This section searches 10 crystals of space group Cmcm that contain carbon for a formation energy of -0.3799 eV/atom ± 0.0200 eV/atom. Calculations use PBEsol in the unnamed plane-wave code, one candidate at a time. Table: volume per atom per candidate, from earlier calculations.

| candidate | volume per atom (Å³) |
|---|---|
| NiC | 7.962 |
| ThFe2SiC | 13.679 |
| VC | 8.168 |
| YMn2GeC | 13.734 |
| ZrV2C | 12.496 |
| NbV2C | 11.591 |
| Hf3AlC | 16.974 |
| NbC | 11.998 |
| TiV2C | 11.201 |
| Ta2WC3 | 10.695 |

In earlier results for crystals of space group Cmcm that contain carbon, volume per atom and formation energy mostly move in opposite directions: a larger volume per atom means a lower formation energy. This informs which candidate is tried. NbC is calculated first. Result: -0.2556 eV/atom. Too high. Next candidate with a larger volume per atom: ZrV2C (12.496 Å³), result -0.3678 eV/atom. This is the crystal being searched for, and the search ends.